Candidates: 9 crystals of space group P-6m2 that contain nitrogen. The Fermi velocity of each is calculated in turn with PBE in GPAW until one reaches 2.47 ×10⁵ m/s within 0.09 ×10⁵ m/s. Structures: relaxed in advance with PBEsol, not with the method used for these values.

The mean atomic mass of each candidate is already known and is listed below.

```
candidate,mean atomic mass (u)
TiWN2,64.93
TiMoN2,42.96
HfMoN2,75.61
TiCrN2,31.97
HfWN2,97.59
HfVN2,64.36
TaNbN2,75.47
TiNbN2,42.20
ZrMoN2,53.80
```

Within crystals of space group P-6m2 that contain nitrogen, earlier results link a higher mean atomic mass to a higher Fermi velocity in most cases. The selection relies on this.

Candidate 1: HfWN2. Result: 2.81 ×10⁵ m/s.

The result is above the target, so the next candidate has a lower mean atomic mass: HfMoN2, at 75.61 u. It gives 4.75 ×10⁵ m/s.

Contrary to expectation, the result for HfMoN2 moved away from the target. This shows that the mean atomic mass does not account for everything. The search continues from here. To bring the value down, a crystal with a lower mean atomic mass is taken: TiCrN2, at 31.97 u. Its result is 2.37 ×10⁵ m/s.

The result is below the target, so the next candidate has a higher mean atomic mass: TiNbN2, at 42.20 u. It gives 2.41 ×10⁵ m/s.

This is the crystal sought, and the search ends.